Looking through crystals of space group Cm for the right maximum zone-centre phonon frequency without LO shift

The search ran over 12 crystals of space group Cm, looking for a maximum zone-centre phonon frequency without LO shift of 369.4 cm⁻¹ within 20.0 cm⁻¹. Candidates were calculated one after another with SevenNet-0 in SevenNet 0.13.0. From earlier calculations we already had the volume per atom of each candidate, listed below.

```
candidate    volume per atom (Å³)
Cd2Pb8Te5S5                 30.70
Al2Se2S                     24.66
ZnIn4SiN6                   14.16
Si3Ge8Sn3                   25.29
Hf2Ti3MoN6                  10.43
Y2HfGeO7                    15.50
In3Cu5O4                    15.98
SnPb2SeS2                   27.45
ZrSnPb2O6                   14.73
MnFe2CoB2                    8.89
Al2CuAg                     15.18
AlIn3Sb2P2                  29.51
```

We relied on a trend from earlier results for crystals of space group Cm: a larger volume per atom mostly came with a lower maximum zone-centre phonon frequency without LO shift.

The search began with MnFe2CoB2, at 571.9 cm⁻¹.

To bring the value down, the next pick had a larger volume per atom. It was In3Cu5O4, whose volume per atom was 15.98 Å³, and the result was 659.5 cm⁻¹.

This time the rule of thumb failed. In3Cu5O4 took us further from the target, so the volume per atom was not all that counted. We kept going. With the result above the target, we chose Si3Ge8Sn3, which had a larger volume per atom at 25.29 Å³, and got 384.2 cm⁻¹.

This was the crystal we wanted, so we stopped there.